Calculations with UPET at the PET-OMat-S level were used to find the pressure for which the volume per atom of In2GeS4 (I-4m2) lies within 0.100 Å³ of 19.784 Å³. Only a fixed set of settings could be run, namely 0, 2, 4 and 8 GPa.

The starting point was 4 GPa, where the value came out as 20.914 Å³. It is known that pressure lowers the volume per atom. Because the current value was too high, this pointed to 8 GPa as the next setting, and the run there gave 19.843 Å³. This is within the tolerance, so the search ended there after two runs.